Among 13 crystals with the half-Heusler structure, one with a maximum zone-centre phonon frequency without LO shift of 301.09 cm⁻¹ within 5.00 cm⁻¹ is sought. Candidates are calculated one after another using PBE in CP2K. From earlier calculations, the candidates have the following values of volume per atom.

```
candidate  volume per atom (Å³)
NiRuSi                   14.028
ScNiSb                   19.215
TiPtGe                   17.982
MnCuSb                   19.356
HfNiSi                   16.106
LuNiP                    16.884
ScPdSb                   21.836
NbNiSi                   15.248
TiPtSi                   17.101
MnAuSn                   21.944
GaCuSi                   16.416
MnNiSb                   17.566
ScPtSb                   21.914
```

Earlier results for crystals with the half-Heusler structure show that those with a larger volume per atom mostly have a lower maximum zone-centre phonon frequency without LO shift. This trend guides the choice of candidates.

1. The initial calculation, for ScNiSb, yields 231.82 cm⁻¹.
2. This is too low, so a crystal with a smaller volume per atom is taken next: NbNiSi, whose volume per atom is 15.248 Å³. It gives 297.65 cm⁻¹.

This crystal thus meets the target of 301.09 cm⁻¹ within the tolerance and ends the search after two runs.